## Screening point defects in crystals that contain cadmium for a target defect formation energy

Among 10 point defects in crystals that contain cadmium, one was sought whose defect formation energy came to 2.3 eV, to within 0.1 eV. The candidates were calculated one by one with PBEsol, using GPAW 26.7.0. For each candidate, the outward shift of the neighbours was available from previous calculations, as the table shows.

| candidate | crystal structure | defect | mean outward shift of neighbours (Å) |
|---|---|---|---|
| Cd2TeS | R3m | Te-on-S antisite, cell of 28 atoms | 0.218 |
| CdSe2 | Pa-3 | Cd vacancy, cell of 23 atoms | -0.083 |
| ZnAl4CdO8 | Cm | O vacancy (site 8 of 8), cell of 27 atoms | -0.101 |
| Zn2Cd2SeS3 | P3m1 | S-on-Se antisite, cell of 32 atoms | -0.080 |
| ZnCdTeSe | R3m | Cd-on-Te antisite, cell of 28 atoms | 0.050 |
| MnCd4S5 | R3m | S vacancy (site 1 of 5), cell of 29 atoms | -0.421 |
| Ga2CdSe4 | I-4 | Ga vacancy (site 1 of 2), cell of 34 atoms | -0.548 |
| ZnCd5Te6 | P31m | Te vacancy (site 1 of 3), cell of 35 atoms | -0.319 |
| Al2CdSe4 | I-4 | Al vacancy (site 1 of 2), cell of 34 atoms | -0.511 |
| ZnCdTe2 | P-4m2 | Cd vacancy, cell of 31 atoms | -0.287 |

Earlier results for point defects in crystals that contain cadmium had shown that those with a larger outward shift of the neighbours mostly had a lower defect formation energy, and this guided the choice.

The first candidate was the Te vacancy in ZnCd5Te6, whose defect formation energy came out at 2.6 eV. Since the result was too high, the search moved to the Cd vacancy in ZnCdTe2, a crystal with a larger outward shift of the neighbours of -0.287 Å. Its value was 2.3 eV. It was thus the crystal that had been looked for, with a result matching the target of 2.3 eV.